At which share of Cl replaced by Br does the density of Mg4AsCl5 (P-62m) come to 3.34 g/cm³, within 0.05 g/cm³? Calculations with LDA in Quantum ESPRESSO answer this. Only the settings 0, 20, 60, 80 and 100 % are available for this search.

A first run at 60 % returns 3.18 g/cm³. The value is too low, and a single run gives no direction, so the next run uses 0 %. It yields 2.43 g/cm³.

By a linear estimate from the last two runs, the target lies at about 73 %. At the nearest setting, 80 %, the result is 3.33 g/cm³. This lies within the tolerance, so the search stops here.